We sought the strain along [1-100] under uniaxial stress at which the uniaxial stress of SiC (R3m) reaches −7.155 GPa, within 0.700 GPa, using non-SCC DFTB calculations in DFTB+. No setting other than -1.5, -0.75, +0.75 and +1.5 % is accessible to the calculations.

The first run, at +0.75 %, gave 3.204 GPa. So far the result is too high. It is known that more stretching needs more tensile stress. The search therefore moves to −0.75 %. There the value is −3.417 GPa.

A linear estimate from the last two runs places the target near −1.60 %. We used the nearest available setting, −1.5 %, and obtained −7.013 GPa. This lies within the tolerance of the target value. No further runs are needed.